At which share of Ge replaced by Si does the density of Ba2MgInGe2 (Pmm2) come to 4.8 g/cm³, within 0.1 g/cm³? This is determined from PET-MAD-S 1.6 calculations carried out in UPET. The set of settings at which runs are possible is limited to 0, 25, 50, 75 and 100 %.

A first calculation at 50 % gives 4.6 g/cm³. The value falls short of the target. Since one run does not indicate the direction of change, a second calculation is made at 0 %. It gives 5.0 g/cm³. A linear estimate from the last two runs gives about 25 %. Since 25 % is the nearest available setting, it is used next, yielding 4.8 g/cm³. This value meets the target of 4.8 g/cm³ within the tolerance, and no further run is needed.